We look for the strain along [110] under uniaxial stress that brings the density of ZnTe (zinc blende) to 5.726 g/cm³ within 0.006 g/cm³, using SG4 in VASP. Only -2.4, -1.2, 0, +1.2 and +2.4 % are available as settings for the runs.

We begin with 0 %. The result is 5.751 g/cm³. The current result is too high. We use the fact that stretching a crystal usually lowers its density and choose +2.4 % as the next setting. This run gives 5.695 g/cm³. The linear estimate from the last two runs points to about +1.1 %. We run at +1.2 %, the closest available setting, and obtain 5.723 g/cm³. The result meets the target 5.726 g/cm³ within the tolerance, and we stop here after three runs.